Our target is a mean nearest-neighbour distance of 2.6643 Å for AgAuPt2 (C2/m), within 0.0020 Å. We vary the thickness of a film with (010) faces and calculate each setting with EAM in LAMMPS. We restrict the search to 4.2, 5.6, 7 and 8.4 Å, since these are the only settings at which a run is possible.

Our first setting is 4.2 Å. It gives 2.6325 Å. Our first choice is the setting at one end of the range, and the result is too low. Only one side is left to search. We continue with 5.6 Å, which gives 2.6338 Å.

The direction is right and the step too short, so we continue to 7 Å and obtain 2.6571 Å. We are moving toward the target, but too slowly. A run further on, at 8.4 Å, gives 2.6640 Å. This result meets the target within the tolerance, and the search ends.